### Finding the pressure that gives MgZn2O3 (P6_3mc) a chosen volume per atom

Let's find the pressure at which the volume per atom of MgZn2O3 (P6_3mc) hits 11.400 Å³, within 0.050 Å³. We use UPET 0.3.1 with PET-OMat-S for each run. The list of possible settings is short: 0, 3, 6 and 12 GPa. Nothing outside that list can be run.

At 0 GPa, our first calculation comes out at 12.348 Å³. The result is too high. It helps to recall that pressure lowers the volume per atom. Following that, we try 6 GPa, which gives 11.806 Å³. A straight line through the last two runs reaches the target at about 10.5 GPa. The nearest setting we can use is 12 GPa, and it gives 11.374 Å³. That is within the tolerance, and the search stops after three runs.

Here are all the runs described above, in the order they were made.

```
pressure (GPa)  volume per atom (Å³)
0                             12.348
6                             11.806
12                            11.374
```